# Strain along [1-100] under uniaxial stress as a control parameter for the mean nearest-neighbour distance of BN (P6_3/mmc)

The mean nearest-neighbour distance of BN (P6_3/mmc) was calculated with CP2K at the LDA level for several values of the strain along [1-100] under uniaxial stress, until a value of 1.427 Å was reached within 0.001 Å. No runs are possible at settings other than -3, -2, -1 and 0 %.

At -3 %, a value of 1.408 Å was obtained.

The value obtained so far was too low. Since stretching a crystal usually moves its atoms apart, the search moved to -1 %, which gave 1.427 Å. This result agrees with the target within the tolerance, so that no further runs were required.